**Determination of the strain along [100] under uniaxial stress yielding a specified band gap for MgPbS2 (Pmmn)**

A band gap of 1.199 eV, within 0.009 eV, was sought for MgPbS2 (Pmmn) by varying the strain along [100] under uniaxial stress. All runs were performed with PBE+D3(BJ) in GPAW. Relaxation of the crystal structures had been carried out with PBEsol before these calculations. No settings other than -2, -1, 0, +1 and +2 % can be used in the calculations.

The first run, at 0 %, gave 1.109 eV.

As the value was too low and the direction of change was not yet known, a second run was made at +1 %. It gave 1.155 eV.

A linear estimate from the last two runs places the target near +2.0 %. The run was made at +2 %, the closest setting available, and gave 1.200 eV.

The target of 1.199 eV was thus met within the tolerance, and no further runs were made.